## Finding the biaxial strain in the (0001) plane at which Ge2SbAsTe5 (P3m1) reaches a target in-plane stress

We look for the biaxial strain in the (0001) plane that brings the in-plane stress of Ge2SbAsTe5 (P3m1) to 0.542 GPa (tolerance 0.100 GPa), using rev-vdW-DF2 in VASP. Runs are possible only at -1.5, -0.75, +0.75 and +1.5 %.

We start at +1.5 % and get 1.169 GPa.

Because more stretching needs more tensile stress, a value that is too high calls for a step toward +0.75 %. That run yields 0.607 GPa.

This meets the target of 0.542 GPa within the tolerance, and the search stops.